At which strain along [11-20] under uniaxial stress does TaB2 (P6/mmm) have a maximum zone-centre phonon frequency without LO shift of 832.30 cm⁻¹, to within 0.40 cm⁻¹? Calculations with PET-MAD-S 1.6 in UPET 0.3.1 are used to answer this. At present, the calculations can be carried out at 0, +1.2, +2.4 and +3.6 % only.

A first run at 0 % comes out at 830.69 cm⁻¹. Too low at the extreme setting means the remaining settings are all on one side. The next run uses +1.2 % and returns 832.33 cm⁻¹. The search is complete after two runs, since the value meets the tolerance. By interpolation, the value would be exactly 832.30 cm⁻¹ at about +1.18 %.